Which of 11 films with (11-20) faces has an electron affinity of 3.34 eV, to within 0.10 eV? The electron affinity is obtained candidate by candidate from r2SCAN calculations in VASP. A relaxation with PBE preceded these calculations and supplied the crystal structures.

Each candidate's band gap has been determined in earlier calculations. The values are as follows.

| candidate | crystal structure | film | band gap (eV) |
|---|---|---|---|
| La2SO2(11-20) | P-3m1 | 10.2 Å | 2.8 |
| Al3GaPN3(11-20) | P3m1 | 5.0 Å | 1.5 |
| BaMgC2O6(11-20) | R-3m | 7.6 Å | 4.4 |
| Al4Bi2SbP(11-20) | P3m1 | 8.7 Å | 1.2 |
| CaGa2As2(11-20) | R-3m | 8.1 Å | 0.5 |
| Al3GaAs3P(11-20) | R3m | 10.0 Å | 1.2 |
| AlBAs2(11-20) | R3m | 9.3 Å | 0.7 |
| MgBeO2(11-20) | P3m1 | 9.1 Å | 4.1 |
| SnPbSeS(11-20) | R3m | 8.5 Å | 1.3 |
| Cd2TeSe(11-20) | P3m1 | 6.8 Å | 2.0 |
| Pb3TeSeS(11-20) | P3m1 | 6.6 Å | 0.9 |

Earlier calculations on films with (11-20) faces indicate that band gap and electron affinity mostly move in opposite directions: a larger band gap usually accompanies a smaller electron affinity. The candidates are chosen accordingly.

1. BaMgC2O6(11-20) is taken first and gives 2.36 eV.
2. The value lies below the target. The search therefore moves to La2SO2(11-20), with a smaller band gap of 2.8 eV, and obtains 1.48 eV.
3. For La2SO2(11-20), the value departs from the target rather than approaching it. The band gap thus accounts for only part of the variation, and further candidates are needed. Since the result is too low, CaGa2As2(11-20) is chosen next for its smaller band gap (0.5 eV). Its calculation yields 3.37 eV.

With its result inside the tolerance, this crystal is the one sought, and no further candidates are examined.